The question is at which biaxial strain in the (110) plane the volume per atom of MnPt (P4/mmm) comes to 14.556 Å³, within 0.010 Å³. It was answered by calculations with PBEsol using SIESTA. The settings available for the runs are limited to -1, -0.5, 0, +0.5 and +1 %.

Initially, a value of 14.487 Å³ was obtained at 0 %. The result up to this point was too low. This, together with the fact that stretching a crystal usually gives it more volume, led to +1 % being calculated next, and 14.630 Å³ was obtained. According to a straight line through the two latest results, the target lies at about +0.48 %. At +0.5 %, the nearest possible setting, 14.556 Å³ was obtained. The target of 14.556 Å³ was thus met within the tolerance, and no further runs were made.